Search among crystals that contain lead for a given maximum zone-centre phonon frequency without LO shift

We screen 9 crystals that contain lead for a maximum zone-centre phonon frequency without LO shift of 201.4 cm⁻¹, within 20.0 cm⁻¹, calculating one candidate after another with SevenNet-l3i5 in SevenNet.

Each candidate's mean nearest-neighbour distance, as obtained in earlier calculations, is given in the table.

| candidate | mean nearest-neighbour distance (Å) |
|---|---|
| ZrSnPb2O6 (Amm2) | 2.16 |
| BaZrHfPbO6 (Pmm2) | 2.20 |
| MgPbSb4O12 (P-31m) | 2.06 |
| Pb2SeS (C2/m) | 3.04 |
| ZrNbPb2O6 (Pmm2) | 2.15 |
| Na2SnPbO4 (P-6m2) | 2.19 |
| PbSb2O6 (R3) | 2.08 |
| Si2Ge3Pb (I-4m2) | 2.49 |
| Ti2SnPbSe6 (P4/mmm) | 2.70 |

In crystals that contain lead, earlier results link a larger mean nearest-neighbour distance mostly to a lower maximum zone-centre phonon frequency without LO shift. This trend guides which candidate comes next. The maximum zone-centre phonon frequency without LO shift of Ti2SnPbSe6, the first candidate, comes out as 241.5 cm⁻¹. Too high, so we move to a larger mean nearest-neighbour distance: Pb2SeS, with 3.04 Å, gives 191.5 cm⁻¹. This crystal satisfies the target within tolerance and is the one sought.